For Al2AsP (P3m1), which biaxial strain in the (0001) plane brings the strain normal to the plane to -0.64 %, within 0.10 %? Each trial is a GFN1-xTB calculation in tblite. The available settings are -2, -1, +1 and +2 %. There are no runs at any other setting.

The first calculation, at -1 %, yields 0.62 %.

The value so far is too high. Since a crystal that is stretched in a plane usually gets thinner across it, the next setting to try is +1 %, on the side that this points to. It gives -0.59 %. Inside the tolerance. The search finishes after two runs.